At what strain along [110] under uniaxial stress does V3Ge (Pm-3n) get a mean nearest-neighbour distance of 2.4343 Å, within 0.0005 Å? Calculations with r2SCAN in the unnamed code answer that. The available runs are at 0, +0.5, +1 and +1.5 %, and computing at any other setting was not possible.

The first run, at 0 %, gives 2.4381 Å. With the first run at the end of the range already too high, the search could only move one way. Running +1 % gave 2.4308 Å. Based on a straight line through the previous two runs, about +0.52 % should do it. Running at +0.5 %, the nearest option, gives 2.4341 Å. With that, the target is met within tolerance and no further runs are needed.

All runs in one place, in the order they were done:

```
strain (%)  mean nearest-neighbour distance (Å)
0                                        2.4381
1                                        2.4308
0.5                                      2.4341
```